### The Young's modulus of crystals that contain aluminium: picking a crystal that meets a target

The task: among 11 crystals that contain aluminium, find one with a Young's modulus of 53.8 GPa, give or take 6.0 GPa. Each candidate is calculated separately with SevenNet-0, using SevenNet 0.13.0.

For each candidate, the volume per atom is known from earlier calculations and is shown in the table.

\begin{tabular}{lrr}
\hline
candidate & structure & volume per atom (Å³) \\
\hline
AlGa2Sb3 & P3m1 & 30.17 \\
Sc2Al2SiO8 & C2/m & 10.41 \\
AlGaAg2O4 & Pc & 13.68 \\
Al2Co & P-3m1 & 13.67 \\
Al3NiPt & P3m1 & 15.13 \\
Al4Sb3As & R3m & 28.45 \\
Sc4Al2CuIr & R-3m & 18.38 \\
AlInO3 & R3m & 11.26 \\
Al3P2N & P3m1 & 17.03 \\
TaAlPb2O6 & Fm-3m & 12.41 \\
Al2GaBAs4 & P3m1 & 21.00 \\
\hline
\end{tabular}

This trend holds for crystals that contain aluminium in earlier results: a larger volume per atom mostly comes with a lower Young's modulus. It helps us decide which candidate to try.

The first candidate is Sc4Al2CuIr. Its Young's modulus comes out as 66.1 GPa. Since the result exceeds the target, the next candidate has a larger volume per atom. This is Al2GaBAs4 (21.00 Å³), which gives 77.2 GPa. The result for Al2GaBAs4 moved away from the target, against the rule of thumb. So the volume per atom is not all that counts here. Since the result exceeds the target, the next candidate has a larger volume per atom. This is Al4Sb3As (28.45 Å³), which gives 52.9 GPa. The result is close enough, so the search can stop here with this crystal.